At which biaxial strain in the (100) plane does the minimum direct gap of Ca2SiO4 (I4/mmm) reach 5.631 eV, within 0.005 eV? Calculations with r2SCAN in the unnamed code answer this. The choice is limited to -1, 0, +1 and +2 %, since these are the only settings at which runs can be made.

The first run, at 0 %, gives 5.714 eV. With the result too high and only one point so far, a second run at +2 % is needed. It yields 5.628 eV. This is close enough to the target to fall within the tolerance, and the search finishes with two runs.